Among 10 crystals that contain lithium, I searched for one with an elastic constant C13 within 2.00 GPa of 97.49 GPa, calculating the candidates one at a time with PET-OMat-S+D3(BJ) in UPET 0.3.1.

Values of the volume per atom from earlier calculations are available for all candidates. They are listed here.

\begin{tabular}{lrr}
\hline
candidate & structure & volume per atom (Å³) \\
\hline
LiYNCl & R3m & 15.774 \\
LiGeBSe4 & I-4 & 21.932 \\
LiBS2 & I-42d & 14.241 \\
LiAgCl2 & R3m & 22.627 \\
Li2TiWO6 & R3 & 10.063 \\
LiGeBS4 & I-4 & 18.504 \\
NaLi5Sb2 & P3m1 & 19.843 \\
LiMg6InO8 & P4/mmm & 9.792 \\
LiInCl4 & R-3m & 22.432 \\
Li2TiF6 & P4\_2/mnm & 10.711 \\
\hline
\end{tabular}

I relied on a trend seen in earlier results for crystals that contain lithium: where the volume per atom is larger, the elastic constant C13 mostly falls.

For the first candidate, LiGeBS4, the elastic constant C13 is 40.50 GPa. Too low, so I looked for a smaller volume per atom and took LiMg6InO8 (9.792 Å³). The result is 96.99 GPa. I therefore take this crystal as the answer to the search, after two runs in total.